# Finding the biaxial strain in the (100) plane that gives HfTa2Ge6 (C222) a chosen volume per atom

This record follows a search for the biaxial strain in the (100) plane that brings the volume per atom of HfTa2Ge6 (C222) to 15.743 Å³, within 0.040 Å³. All runs used PBEsol in GPAW. Keep in mind that runs exist for -3, -2, -1 and 0 % only.

The search begins with a run at 0 %. The result is 16.242 Å³. Given that the value is too high and that stretching a crystal usually gives it more volume, the appropriate next setting is -1 %. It yields 15.986 Å³. A straight line through the last two runs reaches the target at about -1.9 %. The nearest setting available is -2 %, which gives 15.737 Å³. Since this is within the tolerance, the search is complete.